## Adjusting the biaxial strain in the (010) plane to reach a required density of Ge4Se7S (C2)

The question is at which biaxial strain in the (010) plane the density of Ge4Se7S (C2) reaches 4.15 g/cm³, within 0.01 g/cm³. This is answered by calculations with PBE in the unnamed code. Calculations can be carried out at 0, +0.5, +1 and +1.5 % only.

Starting at +1 %, the result is 4.10 g/cm³. The value so far is too low. Since stretching a crystal usually lowers its density, the next run uses +0.5 %, which gives 4.13 g/cm³. A straight line through the last two runs reaches the target at about +0.17 %. The nearest available setting is 0 %, which gives 4.16 g/cm³. This falls within the tolerance, so the search is complete after three runs.

Each of the runs discussed above is collected in the table that follows, ordered as they were run.

| strain (%) | density (g/cm³) |
|---|---|
| 1 | 4.10 |
| 0.5 | 4.13 |
| 0 | 4.16 |